For GaAlAs2 (R3m), the pressure is sought at which the band gap equals 0.97 eV within 0.01 eV. All runs use PBEsol in VASP. The data cover the settings 0, 0.5, 1, 1.5 and 2 GPa and no others.

Starting at 0.5 GPa yields 0.85 eV. Too low, and with only one point the trend is unknown. A run at 0 GPa gives 0.81 eV. A straight line through the last two runs reaches the target at about 2.00 GPa. The nearest available setting is 2 GPa, which gives 0.97 eV. With that, the result lies within the tolerance, and the search stops after three runs.